Target: a film height of 2.88 Å, within 0.01 Å, for VS2 (single layer). Setting varied: biaxial strain in its plane. Method: PW91 in VASP 6.6.1. Only the settings -2.4, -1.2, 0, +1.2 and +2.4 % can be computed.

Starting at +1.2 %, the value is 2.91 Å. One run cannot show the direction for a value above the target. A run at -1.2 % is added and gives 2.97 Å.

A straight line through the two latest results meets the target near +2.4 %, so the next run uses +2.4 % and gives 2.88 Å. That result meets the target of 2.88 Å within the tolerance. The search stops after three runs.